## Finding the biaxial strain in the (001) plane at which TaC (rock salt) reaches a given Fermi velocity

Question: which biaxial strain in the (001) plane gives TaC (rock salt) a Fermi velocity of 9.385 ×10⁵ m/s, to within 0.020 ×10⁵ m/s? Runs with Quantum ESPRESSO at the rVV10 level settle it. Runs are available only at -1.6, -0.8, 0, +0.8 and +1.6 %.

At 0 %, the starting value is 9.514 ×10⁵ m/s. Since the value is too high and one run leaves the direction open, we test +0.8 % and get 9.384 ×10⁵ m/s.

That is within tolerance, so no further run is needed. The search took two runs. By interpolation, the value 9.385 ×10⁵ m/s itself lies at about +0.794 %.